**Finding the right pressure for a chosen Fermi velocity in InAgSO (P3m1)**

At which pressure does the Fermi velocity of InAgSO (P3m1) reach 2.736 ×10⁵ m/s, give or take 0.004 ×10⁵ m/s? Calculations with PW91 in FLEUR can answer that. Before these calculations, the structures had been relaxed with PBE. Results can be obtained for 0, 1, 2 and 4 GPa and nothing in between.

The first run, at 4 GPa, gives 2.696 ×10⁵ m/s. The opening run sat at one end of the range of settings, and its value was too low. With only one direction left to explore, we move to 1 GPa, which produces 2.757 ×10⁵ m/s. A linear estimate from the last two runs points to about 2.0 GPa. The nearest setting we can use is 2 GPa, and it gives 2.734 ×10⁵ m/s. That is close enough, and the search ends.

All of the runs mentioned so far are collected below, in the order they were done.

| pressure (GPa) | mean Fermi velocity (×10⁵ m/s) |
|---|---|
| 4 | 2.696 |
| 1 | 2.757 |
| 2 | 2.734 |